**Searching among mercury vacancies for a target defect formation energy**

Which of 9 mercury vacancies has a defect formation energy of 1.88 eV, within 0.05 eV? To find out, the defect formation energy was calculated for one candidate after another with MACE-MPA-0+D3(BJ) in MACE 0.3.16. For each of the candidates, the outward shift of the neighbours is known from previous calculations. These values are given below.

| candidate | crystal structure | defect | mean outward shift of neighbours (Å) |
|---|---|---|---|
| MgZnHgTe3 | P3m1 | Hg vacancy, cell of 23 atoms | -0.4 |
| CdHgS2 | P3m1 | Hg vacancy (site 2 of 3), cell of 35 atoms | -0.3 |
| Cd3Hg3Se4S2 | P3m1 | Hg vacancy (site 1 of 3), cell of 35 atoms | -0.2 |
| ZnHgSeS | R3m | Hg vacancy (site 2 of 4), cell of 47 atoms | -0.4 |
| Hg2SiO4 | Fddd | Hg vacancy, cell of 27 atoms | 0.2 |
| Cd2Hg2TeSe3 | Pm | Hg vacancy (next to 3 Se and 1 Te), cell of 31 atoms | -0.3 |
| Hg2SO4 | P2/c | Hg vacancy, cell of 27 atoms | 0.0 |
| ZnHgS2 | P3m1 | Hg vacancy, cell of 35 atoms | -0.3 |
| Cu2HgGeS4 | I-42m | Hg vacancy, +1.5% biaxial strain in the (001) plane, cell of 31 atoms | -0.2 |

Among mercury vacancies, previous results show that the defect formation energy is mostly higher where the outward shift of the neighbours is larger, so the choice was guided by the outward shift of the neighbours.

First, the Hg vacancy in Hg2SiO4 was calculated, and the result is 2.98 eV.

Since the result is too high, I moved to the Hg vacancy in Hg2SO4, whose outward shift of the neighbours is smaller at 0.0 Å, and this gives 2.23 eV.

As this is too high, a crystal with a smaller outward shift of the neighbours was needed, and the Hg vacancy in Cd3Hg3Se4S2, at -0.2 Å, gives 1.87 eV.

With 1.87 eV, the Hg vacancy in Cd3Hg3Se4S2 is close enough to 1.88 eV, and the search finished after three runs.